Using PBEsol in VASP 6.6.1, we search for the biaxial strain in the (001) plane at which WMo2N3 (C2/m) has a density of 11.558 g/cm³, to within 0.020 g/cm³. Calculations are available only at 0, +1, +2 and +3 %.

At 0 %, the first calculation yields 11.728 g/cm³.

The value so far is too high. Since stretching a crystal usually lowers its density, the next run used +1 %, which gave 11.565 g/cm³.

This value falls within the tolerance, and no further runs are needed.